At which biaxial strain in the (001) plane does the band gap of CaTe (rock salt) reach 1.01 eV, within 0.02 eV? We answer this with PBEsol+D3(BJ) calculations in GPAW. Our calculations admit no settings other than -3.6, -2.4, -1.2 and 0 %.

At 0 %, the starting point, the calculation yields 1.22 eV.
An extreme setting starts the search, and its result exceeds the target. This leaves candidates on one side only. Among them, -1.2 % comes next and gives 1.14 eV.
From a linear estimate through the last two points, the target lies at about -3.1 %. At -3.6 %, the closest available setting, the calculation gives 0.97 eV.
With the target enclosed by the runs at -3.6 % and -1.2 %, we choose -2.4 % in between. It yields 1.06 eV.
No available setting meets the target of 1.01 eV. It lies between the results for the neighbouring settings -3.6 % and -2.4 %, but both miss the tolerance. The search reports -3.6 % as the closest, with 0.97 eV, and a linear interpolation places the target at about -3.1 %.